**Determination of the biaxial strain in the (0001) plane that yields a prescribed strain normal to the plane in AgInTe2 (P3m1)**

The aim is a strain normal to the plane of 1.18 % for AgInTe2 (P3m1), with a tolerance of 0.10 %. The required biaxial strain in the (0001) plane is located by a series of MACE-MPA-0 calculations in MACE. The settings considered here are restricted to -1.6, -0.8, +0.8 and +1.6 %.

An initial run is made at -0.8 % and results in 0.59 %. It is known that a crystal that is stretched in a plane usually gets thinner across it. With the current value too low, the calculation was therefore repeated at -1.6 %, which yielded 1.17 %. With this value, the target of 1.18 % is met within the tolerance, so the search was ended after two runs.